The task was to find the biaxial strain in the (0001) plane that brought the strain normal to the plane of SiC (P6_3mc) to 0.229 %, within 0.020 %. Each run was a PBEsol calculation done in VASP. We restricted ourselves to -1, -0.5, +0.5 and +1 %, because no calculations could be carried out at any other setting.

At +1 %, the first calculation gave -0.205 %.

We were too low at this stage. Since a crystal that is stretched in a plane usually gets thinner across it, we moved to +0.5 %, on the side that should correct this. That run gave -0.104 %.

A straight line through the last two runs reached the target at about -1.15 %. The nearest setting available was -1 %, which gave 0.215 %.

This was within the tolerance, so the search stopped here.